The question addressed here is at which biaxial strain in its plane the mean nearest-neighbour distance of GeSb2Te4 (single layer) comes to 2.9809 Å, allowing a deviation of 0.0010 Å. Calculations with PBEsol, run in VASP 6.6.1, are used to answer it. Runs can be carried out at 0, +0.75, +1.5 and +3 % and at no other settings.

A first calculation at 0 % returns 2.9513 Å.

The result up to here was too low. Given that stretching a crystal usually moves its atoms apart, the appropriate next setting was +1.5 %, and it gave 2.9658 Å.

According to a linear estimate based on the last two runs, the target is reached at about +3.06 %. The nearest available setting is +3 %, where the result is 2.9807 Å.

The result falls within the tolerance around the target 2.9809 Å, which ended the search after three runs.